At which biaxial strain in the (001) plane does the band gap of ZrHfSi2O8 (I-4m2) come to 7.58 eV? The tolerance is 0.01 eV. To answer this, I ran PBE0@PBE calculations in GPAW. A relaxation with PBE was done first. The calculations here use the resulting structures. We were limited to runs at -0.8, 0, +0.8 and +1.6 %.

I started at +0.8 %. This gives 7.52 eV.

So far the value is too low. A single run cannot show the direction. The next run is at +1.6 %. It gives 7.46 eV.

A straight line through the last two runs reaches the target at about 0.00 %. The nearest available setting is 0 %. It gives 7.58 eV.

This is within the tolerance. The search is complete.